The search concerned 9 crystals that contain germanium. A minimum direct gap of 1.87 eV, with a tolerance of 0.07 eV, was to be found, and the candidates were calculated one at a time at the PBEsol level with GPAW.

The mean nearest-neighbour distance of each candidate is known from earlier calculations and is listed below.

| candidate | mean nearest-neighbour distance (Å) |
|---|---|
| SiGe (I2_12_12_1) | 2.38 |
| CsNaGeBr6 (F-43m) | 2.69 |
| GeSb2O5 (Cmc2_1) | 1.89 |
| TiGe2SnO6 (Fm-3m) | 2.10 |
| HfGe2SnO8 (I-4) | 1.85 |
| Al4GeSb2Se (I-42m) | 2.53 |
| TiGe3O8 (Cmmm) | 1.90 |
| MnGeO3 (R-3) | 1.93 |
| SiGe2 (P-3m1) | 2.40 |

Since, for crystals that contain germanium, a larger mean nearest-neighbour distance has mostly been accompanied by a smaller minimum direct gap in earlier results, candidates are chosen with this in view.

For CsNaGeBr6, calculated first, the result was 0.19 eV. The value falls short of the target. Accordingly, TiGe2SnO6, whose mean nearest-neighbour distance is smaller at 2.10 Å, was calculated next and yielded 1.85 eV. This crystal is therefore the one that was sought, and the search is ended.